## Which biaxial strain in the (001) plane gives the strain normal to the plane we want for Cu2ZnSnSe4 (I-42m)

This search looks for the biaxial strain in the (001) plane at which the strain normal to the plane of Cu2ZnSnSe4 (I-42m) hits -2.06 % to within 0.20 %, using LDA as implemented in CP2K. Calculations can be done at -1.6, -0.8, +0.8 and +1.6 %, and at no other setting.

The first run, at +0.8 %, gives -1.00 %. The value so far is too high. Since a crystal that is stretched in a plane usually gets thinner across it, the next setting to try is +1.6 %, which gives -2.01 %. That is close enough to -2.06 % to count, so the search ends after two runs.